# Matching a target work function within films with (010) faces that contain ruthenium

Which of 8 films with (010) faces that contain ruthenium has a work function of 4.407 eV, within 0.060 eV? The work function is calculated for one candidate at a time with PBEsol in VASP.

Earlier calculations give the mean nearest-neighbour distance of each candidate, as listed below.

```
candidate	crystal structure	film	mean nearest-neighbour distance (Å)
TiRuO4(010)	Cmmm	9.9 Å	1.9000
RuGeO4(010)	Cmmm	12.7 Å	1.8848
RuSb2(010)	Pnnm	13.3 Å	2.5847
Ni2PdRuSi4(010)	–	12 Å, Ru at the surface	2.2961
Li2RuSb2(010)	Cmcm	21.0 Å	2.7243
RuW2Mo(010)	–	9 Å, Ru at the surface	2.6176
ZrRuP(010)	Pnma	3.9 Å	2.4163
Ru2SnSeS2(010)	Pc	6.0 Å	2.3145
```

For films with (010) faces that contain ruthenium, earlier results suggest that the work function is mostly smaller where the mean nearest-neighbour distance is larger. The choice of candidates follows this trend.

The search starts with Li2RuSb2(010), whose work function comes out as 3.824 eV. Since the value is too low, the search turns to a smaller mean nearest-neighbour distance, choosing ZrRuP(010) (2.4163 Å). It gives 4.093 eV. Too low, so Ni2PdRuSi4(010) is tried next, with a smaller mean nearest-neighbour distance of 2.2961 Å. Its result is 4.341 eV. That is too low, so a crystal with a smaller mean nearest-neighbour distance comes next: TiRuO4(010), whose mean nearest-neighbour distance is 1.9000 Å. It gives 5.507 eV. The search ended without a match. Judging by the results so far and the rule that guided the search, the wanted crystal should have a mean nearest-neighbour distance between 1.9000 Å and 2.2961 Å, but none of the untried candidates falls in that range. The closest result was that of Ni2PdRuSi4(010), at 4.341 eV.